The target was a surface energy of 1.76 J/m², with a tolerance of 0.02 J/m², and the candidates were 10 films that contain indium. Each run used PET-MAD-S 1.6 in UPET and covered a single candidate.

From earlier calculations, the mean nearest-neighbour distance was available for all candidates, as shown here.

```
candidate,crystal structure,film,mean nearest-neighbour distance (Å)
AlGaInN3(010),Cm,14.7 Å,1.92
GaInF6(11-20),R-3,10.3 Å,1.88
AlInSbP(11-20),R3m,4.3 Å,2.44
KInTe2(101),I4/mcm,11.3 Å,2.96
Al2GaIn2As5(11-20),R3m,4.1 Å,2.46
In2CuPS2(100),I-4m2,6.0 Å,2.39
Al2GaIn2Sb5(11-20),R3m,6.8 Å,2.70
In5As4N(11-20),R3m,6.3 Å,2.47
In5As4P(11-20),R3m,8.6 Å,2.59
LiInTe2(11-20),P3m1,6.8 Å,2.71
```

Earlier data on films that contain indium showed a larger mean nearest-neighbour distance mostly paired with a lower surface energy. The next candidate was chosen with this in mind. The first candidate was In5As4P(11-20), whose surface energy came out as 0.59 J/m². Since the value was below the target, the search moved to a smaller mean nearest-neighbour distance with AlGaInN3(010), at 1.92 Å, which gave 1.77 J/m². This crystal fell within the tolerance, so the search was complete after two runs.